Which of 11 crystals of space group C2/m that contain platinum has a shear modulus of 72.5 GPa, within 1.0 GPa? We compute the shear modulus one candidate at a time with EAM in LAMMPS 22 Jul 2025.

The mean nearest-neighbour distance of each candidate is known from earlier calculations and listed below.

| candidate | mean nearest-neighbour distance (Å) |
|---|---|
| Ni5Pt | 2.4903 |
| Al2Cu2Pt | 2.6305 |
| Ni8Pd3Pt | 2.5563 |
| Fe9CoPt2 | 2.4463 |
| Ni4Pt | 2.4655 |
| Ag2Pt3 | 2.7344 |
| Co3Ni3Pt2 | 2.5419 |
| Ni12Pd2Pt | 2.4974 |
| Cu2AgPt | 2.6359 |
| Co2Ni4Pt3 | 2.5286 |
| Fe2PdPt | 2.6081 |

Earlier results show that, for crystals of space group C2/m that contain platinum, the shear modulus is mostly lower when the mean nearest-neighbour distance is larger. This guides which candidate comes next.

First up is Ni12Pd2Pt: 66.0 GPa.

Below the target, hence Ni4Pt next, whose mean nearest-neighbour distance of 2.4655 Å is smaller. Result: 72.2 GPa.

This lies close enough to the target of 72.5 GPa, which makes this crystal the answer.